Finding the biaxial strain in the (001) plane that gives Si3N4 (Fd-3m) the wanted in-plane stress

Question: which biaxial strain in the (001) plane brings the in-plane stress of Si3N4 (Fd-3m) to 9.22 GPa, within 1.00 GPa? We use r2SCAN+D3(BJ) calculations in VASP 6.6.1 to find out. You can run the calculation at -1.5, -0.75, +0.75 and +1.5 %, but at no other setting.

At -1.5 %, the first run gives -10.20 GPa. The value so far is too low. Since more stretching needs more tensile stress, we move to -0.75 %. It gives -4.93 GPa.

From the last two runs, a straight line points to about +1.26 %. We use +1.5 %, the nearest available setting. The result is 8.96 GPa. That meets the target of 9.22 GPa. No more runs are needed.